### Picking a crystal by lattice parameter a from crystals of space group Imm2 that contain antimony

Aim: find which of 9 crystals of space group Imm2 that contain antimony reaches a lattice parameter a of 4.398 Å, give or take 0.030 Å. Method PBE+D4, program CP2K, one crystal at a time. Known mean atomic mass of each candidate:

```
candidate	mean atomic mass (u)
In3SbP2	88.03
GaIn4Sb5	113.78
AlIn2Sb2As	95.84
In3SbPN	85.20
AlGa3InSb5	95.98
AlGa2SbAs2	73.01
Ga3SbPN	62.65
Al3SbPN	41.28
Al4GaSb5	78.65
```

Among crystals of space group Imm2 that contain antimony, a higher mean atomic mass has mostly gone with a larger lattice parameter a in earlier results, so I let the mean atomic mass guide my choice.

Run 1 is In3SbPN, giving 4.017 Å. Too low, so next a crystal with a higher mean atomic mass: GaIn4Sb5, at 113.78 u. It gives 4.579 Å. The linear estimate from the last two results is a mean atomic mass of roughly 104.58 u. The closest remaining candidate is AlGa3InSb5, at 95.98 u. Result: 4.417 Å. This is the crystal I was looking for, and the search ends after three runs.